Among 12 films that contain oxygen, one is to be found whose ionisation energy equals 5.07 eV within a tolerance of 0.20 eV. The candidates are calculated one after another, with PBEsol in Quantum ESPRESSO.

Earlier calculations provide the mean nearest-neighbour distance for every candidate, as given in the following table.

```
candidate,crystal structure,film,mean nearest-neighbour distance (Å)
Na3VO4(100),I-42m,7.5 Å,1.89
Ag8SeO3(111),–,"11 Å, Se at the surface",2.09
MgO(10-10),P6_3/mmc,15.1 Å,2.00
BaFe2S2O(100),Pmmn,5.8 Å,2.08
YVO4(001),I4_1/a,5.6 Å,1.80
SrO(110),rock salt,3.6 Å,2.28
HfSiO4(110),I4_1/amd,4.6 Å,1.73
RbNaLi2O2(100),Pmn2_1,3.4 Å,2.01
TiO2(010),Pbcn,8.2 Å,1.84
KLaTi2O6(100),I-42m,10.9 Å,1.99
GeO2(0001),P3_121,9.5 Å,1.74
NaIO4(001),I4_1/a,14.7 Å,1.91
```

The selection is guided by earlier results for films that contain oxygen, in which a larger mean nearest-neighbour distance mostly accompanies a lower ionisation energy.

For TiO2(010), taken first, the ionisation energy comes out as 7.19 eV. As the result is too high, RbNaLi2O2(100) is taken next, its mean nearest-neighbour distance of 2.01 Å being larger. The calculation gives 2.89 eV. From a linear estimate based on the last two results, the target should be met at a mean nearest-neighbour distance near 1.92 Å. The closest candidate left is NaIO4(001), with 1.91 Å, for which 8.21 eV is obtained. Drawing a straight line through the two most recent results places the target near a mean nearest-neighbour distance of 1.97 Å. The candidate closest to this is KLaTi2O6(100) (1.99 Å), which yields 6.21 eV. This is too high, so a crystal with a larger mean nearest-neighbour distance is taken next: MgO(10-10), whose mean nearest-neighbour distance is 2.00 Å. It gives 5.27 eV. The search is concluded here, as this crystal gives the required value.